Finding a suitable bulk modulus among crystals of space group R-3m

This page records a search among 14 crystals of space group R-3m for a bulk modulus of 179.55 GPa (tolerance 9.00 GPa). Each candidate was calculated individually with SevenNet-l3i5 as implemented in SevenNet 0.13.0.

The table below gives, for each candidate, the volume per atom obtained in earlier calculations.

```
candidate	volume per atom (Å³)
MgS2	20.977
MgZn3Si4N8	8.817
KInSe2	28.174
Al4CuRu	16.890
MgMn2Ni4Si	12.148
Ta4CrC5	10.803
Al2Co3Cu3	11.787
Fe3SnPb	17.041
Zr2CO	12.903
CoNiW2Si2	14.638
SiGe5N8	9.951
Y4AlN5	13.585
AlInTe2	29.332
Mn2CdNi4Si	12.591
```

In earlier results for crystals of space group R-3m, crystals with a larger volume per atom have mostly shown a lower bulk modulus. This observation is used to choose among the candidates. A first calculation on MgS2 yields 54.31 GPa. The next candidate is Ta4CrC5, selected for its smaller volume per atom of 10.803 Å³, since the previous value was too low. Its result is 284.64 GPa. Linear estimate from the last two points: target at a volume per atom of about 15.445 Å³. Closest remaining candidate: CoNiW2Si2, at 14.638 Å³. Result: 164.31 GPa. The last two results define a straight line. It reaches the target at a volume per atom of about 14.152 Å³. Among those left, Y4AlN5 is closest, at 13.585 Å³, and gives 166.88 GPa. The value lies below the target. Mn2CdNi4Si, whose volume per atom is smaller at 12.591 Å³, is therefore calculated next and gives 111.67 GPa. The result for Mn2CdNi4Si does not follow the expected trend and moves away from the target. The volume per atom is therefore only a partial guide, and further candidates are considered. As the result falls short of the target, the search moves to a smaller volume per atom. The next candidate, Al2Co3Cu3 (11.787 Å³), yields 177.73 GPa. The result falls within the tolerance, so this crystal is the one that was looked for, and the search ends after six runs.